## Tuning the effective hole mass of SeO2 (Pmc2_1) by biaxial strain in the (001) plane

The effective hole mass of SeO2 (Pmc2_1) is to be brought to 2.33 mₑ, within 0.03 mₑ, by choosing the biaxial strain in the (001) plane. The calculations use VASP with PBE+D3(BJ). Calculations can be done at -1, 0, +1 and +2 % and at no other setting.

The first run, at +2 %, gives 2.70 mₑ.

A value that is too high at the outermost setting leaves a single direction open. The search therefore continues with 0 % and obtains 2.34 mₑ. The result lies close enough to 2.33 mₑ, so the search stops after two runs.